Here the task is to find, among 8 crystals of four elements, a crystal with a mean nearest-neighbour distance of 3.2669 Å, within 0.0200 Å. The mean nearest-neighbour distance is calculated in UPET with PET-OMat-S, candidate by candidate. The mean atomic mass of each candidate is already known and is listed below.

```
candidate     structure  mean atomic mass (u)
Zn3Cd3SeS5           Cm                 64.39
GaAgSeS              Cc                 72.16
RbBa2PCl2         P-6m2                 77.00
HfTi4V2N7           R3m                 40.71
La2VMnO6          Fm-3m                 47.97
ScAlIn2O6            R3                 39.76
Nb2Cr2SiC3         P3m1                 44.24
Nb4Zn3Al6Si3       Pmm2                 50.87
```

The choice of candidates rests on earlier results for crystals of four elements: in these, a higher mean atomic mass usually comes with a larger mean nearest-neighbour distance.

The first candidate is ScAlIn2O6, whose mean nearest-neighbour distance comes out as 2.0067 Å.

This is too low, so a crystal with a higher mean atomic mass comes next: RbBa2PCl2, with a mean atomic mass of 77.00 u. It gives 3.2706 Å.

It is thus the crystal that was looked for.